To find the share of Co replaced by Ir at which MnCoGe2 (P6/mmm) has a volume per atom of 15.023 Å³, within 0.090 Å³, a series of MACE-MPA-0 calculations was run in MACE. Runs can be performed at 0, 33.3, 66.7 and 100 %, and at no settings in between.

At 0 %, the first calculation gives a value of 14.383 Å³. The opening run sat at one end of the available settings, and the value it produced was too low. The remaining candidates all lie on one side, so 66.7 % comes next. Its result is 15.570 Å³.

From the last two runs, a linear estimate puts the target at about 36 %. The closest setting available is 33.3 %, and there the result is 14.967 Å³. Since this falls within the tolerance, the search is finished.

The table below lists all runs described above, in the order in which they were made.

```
share replaced (%)  volume per atom (Å³)
0                                 14.383
66.7                              15.570
33.3                              14.967
```